This section describes a search for the thickness of a film with (110) faces that brings the minimum direct gap of InAs (zinc blende) to 0.748 eV, within a tolerance of 0.050 eV. All runs used SCAN in VASP 6.6.1. The geometries entering these calculations come from a prior relaxation with PBE. Runs could be performed only at 4.4, 6.6, 8.8 and 10.9 Å.

At 8.8 Å, the first calculation yields 0.968 eV.
Because the value is too high and one run gives no direction, we made a second run at 10.9 Å. This yields 0.748 eV.
The result falls within the tolerance, which completes the search after two runs.